This search varies the strain along [11-20] under uniaxial stress for Ga6InSb7 (R3m). The target is a density of 5.549 g/cm³, give or take 0.005 g/cm³. The calculations use PET-OMAD-S in UPET. Calculations can be done for -2, -1, 0, +1 and +2 % and for no other setting.

The first run, at 0 %, gives 5.596 g/cm³.

So far the result is too high. Since stretching a crystal usually lowers its density, the next run uses +1 %. The result is 5.570 g/cm³.

Drawing a straight line through the last two results gives about +1.8 %. The nearest setting we can use is +2 %. There the value is 5.546 g/cm³.

This result meets the target. The search stops after three runs.